### Finding a crystal with a chosen band gap among crystals that contain phosphorus

Among 12 crystals that contain phosphorus, which one reaches a band gap of 0.823 eV, within 0.060 eV? We calculate the band gap with RPBE in GPAW, candidate by candidate. The geometries come from an earlier relaxation with PBEsol.

Each candidate's mean atomic mass is known in advance, as follows:

<table>
<tr><th>candidate</th><th>structure</th><th>mean atomic mass (u)</th></tr>
<tr><td>Al3Ga5As4P4</td><td>Cm</td><td>53.32</td></tr>
<tr><td>AlIn2P3</td><td>Imm2</td><td>58.26</td></tr>
<tr><td>In8Sb3As4P</td><td>R3m</td><td>100.91</td></tr>
<tr><td>AlInSbP</td><td>Pmm2</td><td>73.63</td></tr>
<tr><td>Al3Ga2P5</td><td>Imm2</td><td>37.53</td></tr>
<tr><td>Al2In2Bi3P</td><td>Pmm2</td><td>117.69</td></tr>
<tr><td>TiAlInP3</td><td>P3m1</td><td>47.10</td></tr>
<tr><td>In2AsP</td><td>R3m</td><td>83.88</td></tr>
<tr><td>CaAgP</td><td>P-62m</td><td>59.64</td></tr>
<tr><td>Al3In5As4P4</td><td>Cm</td><td>67.41</td></tr>
<tr><td>Ga2InP3</td><td>I-4m2</td><td>57.86</td></tr>
<tr><td>LiFePO4</td><td>Pnma</td><td>22.54</td></tr>
</table>

We know something from earlier results. In crystals that contain phosphorus, the band gap is mostly smaller when the mean atomic mass is higher. The search uses this.

We calculate Al2In2Bi3P first. Its band gap is 0.000 eV.

The result is too low. In2AsP has a lower mean atomic mass, namely 83.88 u. It comes out at 0.225 eV.

We are below the target. We pick a crystal with a lower mean atomic mass. That is AlIn2P3, with 58.26 u, and it gives 1.504 eV.

Linear estimate from the last two results: mean atomic mass about 71.90 u. Closest remaining candidate AlInSbP (73.63 u) gives 0.416 eV.

The linear estimate from the last two results is a mean atomic mass of about 67.88 u. Among the remaining candidates, Al3In5As4P4 is nearest, with 67.41 u. The result is 0.831 eV.

This is the crystal we wanted. No further candidates are needed.